Using PBE in the unnamed code, we search for the pressure that brings the volume per atom of Si9Pb (R3m) to 21.56 Å³, accepting any result within 0.07 Å³. The calculations can be done at 0, 2, 4 and 6 GPa and at no other settings.

The search begins at 0 GPa, with a result of 22.09 Å³. Our current value was too high. Physics helps here: pressure lowers the volume per atom. That fixes the side of the next setting, 2 GPa, and the run there gave 21.54 Å³. This lies close enough to the target value of 21.56 Å³, so no further runs are needed.